### Search over pressure for a target Fermi velocity in HfN (rock salt)

The question here is at which pressure the Fermi velocity of HfN (rock salt) reaches 11.129 ×10⁵ m/s, within 0.010 ×10⁵ m/s. We answer it with calculations using PBEsol in VASP. Keep in mind that runs exist for 0, 1.5, 3 and 6 GPa only.

The first run, at 0 GPa, gives 11.081 ×10⁵ m/s. With the first run at the edge of the range and its value too low, there is just one direction left. We continue with 3 GPa and obtain 11.183 ×10⁵ m/s. A straight line through the two latest points meets the target at roughly 1.4 GPa, so the next run is at the nearest available setting, 1.5 GPa. It yields 11.132 ×10⁵ m/s. With this result the target of 11.129 ×10⁵ m/s is met, and the search ends.

The table below lists every run described above, in the order in which it was made.

| pressure (GPa) | mean Fermi velocity (×10⁵ m/s) |
|---|---|
| 0 | 11.081 |
| 3 | 11.183 |
| 1.5 | 11.132 |